We calculate the maximum zone-centre phonon frequency without LO shift of 12 crystals of three elements one after another, with PBE in VASP, until one lands within 20 cm⁻¹ of 252 cm⁻¹.

The table gives the known mean atomic mass of each candidate.

```
candidate	structure	mean atomic mass (u)
SrMgI4	R-3m	103.25
TiIrO4	Cmmm	50.68
MgCd4Se5	R3m	86.88
HfTiN2	P4/nmm	63.59
LiTaO3	R-3	47.18
ScBN2	P3m1	20.95
LiCd2Ru	Heusler	83.21
MgBeSe2	P6_3mc	47.81
Rb3NaH4	Pmmm	35.43
TaO2F	P4/mmm	57.99
KSn3P3	Pnma	69.74
Cd2SiO4	I4/mmm	45.27
```

For crystals of three elements, earlier results link a higher mean atomic mass to a lower maximum zone-centre phonon frequency without LO shift in most cases. The search uses this to pick candidates.

We start with MgBeSe2. Its maximum zone-centre phonon frequency without LO shift comes out as 534 cm⁻¹. The value is too high. Next comes KSn3P3, with a higher mean atomic mass of 69.74 u, and it gives 317 cm⁻¹. The linear estimate from the last two results is a mean atomic mass of about 76.31 u. The nearest remaining candidate is LiCd2Ru, at 83.21 u, which gives 317 cm⁻¹. Since the value is too high, we choose MgCd4Se5, whose mean atomic mass is higher at 86.88 u. Its result is 287 cm⁻¹. That is too high, so the next candidate has a higher mean atomic mass: SrMgI4, at 103.25 u. It gives 258 cm⁻¹. The result matches the target of 252 cm⁻¹ within the tolerance. This is the crystal the search looks for.